# FeCuTeSe (Pmm2): setting the maximum atomic spin moment by biaxial strain in the (001) plane

The task is to find the biaxial strain in the (001) plane at which the maximum atomic spin moment of FeCuTeSe (Pmm2) reaches 2.864 μB, within 0.005 μB. We answer this with LDA calculations in SIESTA. The crystal structures had been relaxed with rev-vdW-DF2 before these calculations. The available settings are -1.6, -0.8, 0, +0.8 and +1.6 %. Nothing in between can be computed.

The first run, at -0.8 %, gives 2.815 μB. That is too low. One run does not tell us which way to go, so we make a second run at +0.8 %, which gives 2.863 μB. That is close enough to 2.864 μB, and the search ends after two runs.